The question is at which biaxial strain in the (001) plane the volume per atom of ZrHfTi2Si8 (Amm2) comes to 15.347 Å³ to within 0.040 Å³. It is answered by calculations with PET-OMat-S in UPET. The protocol allows calculations at -2, -1, 0, +1 and +2 % and at no intermediate or further settings.

The first run is made at 0 % and gives 15.508 Å³.

The current result is too high. It is known that stretching a crystal usually gives it more volume, so the search moves to -2 %, where the value is 15.159 Å³.

Drawing a straight line through the two latest results puts the target near -0.9 %, so the next run is at -1 %. It gives 15.329 Å³.

The result agrees with the target of 15.347 Å³ to within the tolerance, so the search is complete after three runs.